Among 15 crystals that contain indium, which one reaches a band gap of 1.542 eV within 0.040 eV? G0W0@PBE calculations in VASP 6.6.1 test one candidate at a time. The crystal structures were relaxed with r2SCAN+D3(BJ) beforehand.

The mean atomic mass of each candidate is already known:

```
candidate	mean atomic mass (u)
Ga3InTe4 (P3m1)	104.30
In4SeS3 (P1)	79.30
InBPN (P-6m2)	42.65
InSe (P6_3/mmc)	96.90
Ga2In2Se3S (P3m1)	79.76
GaIn3Te4 (P3m1)	115.57
InBiS3 (Cm)	84.00
GaIn3Se3S (P3m1)	85.39
InSbSe3 (R3m)	94.70
ScInTe3 (P3m1)	108.52
InBi2SbS6 (Cm)	84.69
Ga3InS4 (P3m1)	56.53
In2SeS (P-6m2)	85.17
In4TeSeS2 (P3m1)	91.25
InSe (C2/m)	96.90
```

For crystals that contain indium, earlier results link a higher mean atomic mass to a smaller band gap in most cases. The choice of the next candidate follows this trend.

1. First comes ScInTe3. Its band gap is 1.016 eV.
2. This is too low, so the next candidate has a lower mean atomic mass: GaIn3Se3S, at 85.39 u. It gives 1.268 eV.
3. A straight line through the two latest results gives about 60.24 u for the mean atomic mass. The nearest candidate left, Ga3InS4 at 56.53 u, gives 2.260 eV.
4. Drawing a straight line through the last two results gives a mean atomic mass of about 77.42 u. In4SeS3, with 79.30 u, lies nearest and yields 1.825 eV.
5. This is too high, so the next candidate has a higher mean atomic mass: InBi2SbS6, at 84.69 u. It gives 1.571 eV.

Its result meets the target of 1.542 eV within the tolerance, and the search among the crystals ends.